The question here is which of 10 crystals that contain lead has a maximum zone-centre phonon frequency without LO shift of 246 cm⁻¹, within 10 cm⁻¹. The maximum zone-centre phonon frequency without LO shift is calculated with PET-OMAD-S in UPET, for one candidate at a time. Earlier calculations provide the volume per atom for every candidate, as collected below.

```
candidate,structure,volume per atom (Å³)
Si5Pb3,Amm2,26.539
ScPb2SbS6,Fm-3m,23.377
Ge6SnPb5,P-4m2,31.118
CdPb4Te5,I4/m,32.088
HgPbTeS,Pmm2,29.401
Zn2PbSe2S,P-3m1,20.397
Au3Pb,Cu3Au type,19.601
CsAgPb2I6,P4/mmm,46.463
SnPbC2,P-4m2,17.029
Ge4SnPb,P3m1,27.641
```

Earlier results for crystals that contain lead show that those with a larger volume per atom mostly have a lower maximum zone-centre phonon frequency without LO shift. This guides the choice among the candidates. The search starts with SnPbC2, and the result is 584 cm⁻¹. This is too high, so a crystal with a larger volume per atom comes next: CdPb4Te5, whose volume per atom is 32.088 Å³. It gives 108 cm⁻¹. The last two results, read as a straight line, place the target at a volume per atom of about 27.722 Å³. This points to Ge4SnPb, the nearest of the remaining candidates at 27.641 Å³, which gives 248 cm⁻¹. This is the crystal that was sought, and the search ends here.